This search goes through 15 crystals that contain gallium for a mean nearest-neighbour distance of 2.51 Å, within 0.01 Å. PBEsol calculations in GPAW treat one candidate at a time. For every candidate the mean atomic mass is known in advance:

| candidate | structure | mean atomic mass (u) |
|---|---|---|
| GaAl3As4 | P-43m | 56 |
| GaCu6Pb | Pmm2 | 82 |
| GaIn3 | Cmmm | 104 |
| Mn3GaCo3Sn | P4mm | 66 |
| Ba4Y2ScGaSe10 | Cm | 91 |
| GaAlAs2 | Pmn2_1 | 62 |
| Ga4SiGeSe2 | I-4 | 67 |
| Li4Al2Ga2Te5Se3 | P1 | 69 |
| Ga3InAsP3 | Amm2 | 61 |
| AlGaTlSb3 | P3m1 | 111 |
| ZrGa3 | I4/mmm | 75 |
| LaGa2BiS6 | P4/mmm | 68 |
| AlGaAg2Te4 | I-4 | 103 |
| GaFe2Au | Heusler | 95 |
| AlGaTl2Se4 | I-42m | 103 |

In earlier results for crystals that contain gallium, mean atomic mass and mean nearest-neighbour distance mostly rise together. A candidate with a higher mean atomic mass is therefore expected to have a larger mean nearest-neighbour distance. First: Ba4Y2ScGaSe10. Result: 2.77 Å. That is too high, so the next candidate has a lower mean atomic mass: Mn3GaCo3Sn, at 66 u. It gives 2.48 Å. A straight line through the last two results puts the target at a mean atomic mass of about 69 u. Li4Al2Ga2Te5Se3 comes nearest among those left, at 69 u, and gives 2.51 Å. This crystal meets the target of 2.51 Å, and the search ends after three runs.